**Finding the right strain along [1-100] under uniaxial stress for the volume per atom of Ti (hcp)**

Our aim was to tune the strain along [1-100] under uniaxial stress until the volume per atom of Ti (hcp) came within 0.005 Å³ of 17.405 Å³. All runs were done in the unnamed code with r2SCAN. The calculations could be done at 0, +0.5, +1 and +1.5 % only.

The first run, at 0 %, gives 17.305 Å³.
Our current value is too low. From physics we expect that stretching a crystal usually gives it more volume. Following that, we chose +0.5 %, and it gave 17.341 Å³.
A straight line through the last two runs reaches the target at about +1.39 %. The nearest setting we can use is +1.5 %, and it gives 17.406 Å³.
We stopped here, since this result is within the tolerance. In total the search took three runs.